Calculations with MACE-MPA-0 in MACE 0.3.16 are used to track down the pressure at which the volume per atom of PbBi2Te4 (I-4m2) comes to 34.414 Å³, allowing a margin of 0.200 Å³. Runs are available at 0, 1.5, 3 and 6 GPa and at no other settings.

A first calculation at 0 GPa yields 36.728 Å³. So far the result is too high. Physics offers a guide here: pressure lowers the volume per atom. Following that hint, the next run uses 3 GPa and yields 34.277 Å³. This is within the tolerance of the target value, so no further runs are needed.